This memo sets out a search for the biaxial strain in the (001) plane giving Si3GeO8 (C2) a volume per atom of 14.268 Å³ within 0.040 Å³, using PBEsol calculations in VASP 6.6.1. For this study, calculations are possible at -2.25, -1.5, -0.75 and 0 % and at no other setting.

A first calculation at 0 % yields 14.774 Å³.

With the current result too high, the search moves to −0.75 %, because stretching a crystal usually gives it more volume. The new value is 14.511 Å³.

A straight line through the last two runs reaches the target at about −1.44 %. The nearest available setting is −1.5 %, which gives 14.279 Å³.

The value falls within tolerance, which concludes the search after three runs.